Choice of the strain along [1-100] under uniaxial stress for a wanted volume per atom in Li2HCl (R-3m)

For Li2HCl (R-3m), a volume per atom of 12.792 Å³ is wanted, within 0.009 Å³. The strain along [1-100] under uniaxial stress that gives it is found from PBEsol calculations in the unnamed plane-wave code. No settings other than 0, +1, +2 and +3 % can be used for the runs.

The first run is made at 0 %. It gives 12.738 Å³.

+1 % is chosen next. The reason is that the current value is too low and stretching a crystal usually gives it more volume. The run at +1 % gives 12.797 Å³. The tolerance is met, so no further runs are needed.